Effect of biaxial strain in the (111) plane on the volume per atom of Ta (bcc)

The aim is the biaxial strain in the (111) plane giving Ta (bcc) a volume per atom of 18.139 Å³, within 0.010 Å³, found by HSE06 calculations in the unnamed code. Results are available solely for -0.5, 0, +0.5 and +1 %.

The first run, at 0 %, gives 18.062 Å³. The result is too low, and because stretching a crystal usually gives it more volume, the correction points toward +1 %. The run there gives 18.233 Å³. By a straight line through the two latest runs, the target lies at about +0.45 %, so +0.5 % is next, giving 18.137 Å³. This is within the tolerance of the target, and the search ends.